**Which thickness of a film with (11-20) faces gives In2SbP (P3m1) the required minimum direct gap**

The task is to find the thickness of a film with (11-20) faces at which the minimum direct gap of In2SbP (P3m1) reaches 0.3 eV, within 0.1 eV. PBE calculations in CP2K provide the answer. We can run calculations only at 4.4, 8.9, 13.3 and 17.8 Å.

The first run, at 8.9 Å, gives 1.0 eV. Too high. Since one point does not fix the direction, a second run at 13.3 Å follows and yields 0.5 eV.

That moves toward the target but falls short, so we continue to 17.8 Å and get 0.2 eV. That result meets the tolerance, and the search ends after three runs.